Finding a crystal with a wanted minimum direct gap among crystals of three elements

This part looks for a crystal among 13 crystals of three elements whose minimum direct gap is 3.279 eV, with a tolerance of 0.200 eV. Candidates are calculated one after the other with HSE06, using VASP. For the relaxation of the crystal structures, r2SCAN was used, a different method from the one behind these values. Each candidate's mean atomic mass is known in advance and appears in the table below.

| candidate | mean atomic mass (u) |
|---|---|
| MgZn4O5 (R-3m) | 36.58 |
| Ga3In2N5 (R3m) | 50.88 |
| Sc3InN4 (P4/mmm) | 38.21 |
| Mg3SeS2 (Imm2) | 36.00 |
| Ca3SiO (Pm-3m) | 32.86 |
| TiPbN2 (P4/nmm) | 70.77 |
| Ge2SiN4 (P2_1/m) | 32.77 |
| YSc2N3 (P4/mmm) | 36.81 |
| GaIn4As5 (R3m) | 90.36 |
| GaCuSe2 (I-42d) | 72.80 |
| ZrSnO4 (P2_1/c) | 45.66 |
| NbGaPt (half-Heusler) | 119.24 |
| Ge2Sb2Se5 (Cm) | 87.07 |

For crystals of three elements, previous calculations suggest that a higher mean atomic mass usually goes together with a smaller value of the minimum direct gap. The search made use of this trend.

The search starts with Sc3InN4, which gives 1.391 eV.

This is too low, so the next candidate has a lower mean atomic mass: Ge2SiN4, with 32.77 u. It gives 4.577 eV.

A linear estimate points to a mean atomic mass of about 34.99 u. Among the remaining crystals, Mg3SeS2 is closest (36.00 u). For it, 3.987 eV is found.

This is too high, so the next candidate has a higher mean atomic mass: YSc2N3, with 36.81 u. It gives 0.972 eV.

Since the result is below the target, a crystal with a lower mean atomic mass is chosen next. This is MgZn4O5, whose mean atomic mass is 36.58 u, and it gives 3.174 eV.

This is within the tolerance of the target, so this crystal is the one that was looked for.